At which pressure does the density of states near the Fermi level of Ta (bcc) come to 1.241 states/eV per atom, within 0.004 states/eV per atom? This is answered with PBEsol in VASP. Runs are available only at 0, 4, 8, 12 and 16 GPa.

The search starts at 0 GPa. This gives 1.305 states/eV per atom.
Too high a result at the end of the range leaves only one direction open. The first run gave such a result. The next run therefore uses 4 GPa. It yields 1.279 states/eV per atom.
By a linear estimate from the last two runs, the target lies at about 9.8 GPa. The next run is at 8 GPa, the closest setting. It gives 1.255 states/eV per atom.
A straight line through the last two points crosses the target at about 10.3 GPa. The run at 12 GPa, the nearest setting, gives 1.233 states/eV per atom.
Neither 8 GPa nor 12 GPa reaches 1.241 states/eV per atom within the tolerance, though the target lies between their results. These two settings are neighbours, so no setting fits. Of the two, 12 GPa is closer, with 1.233 states/eV per atom. A straight line through both results meets the target near 10.5 GPa.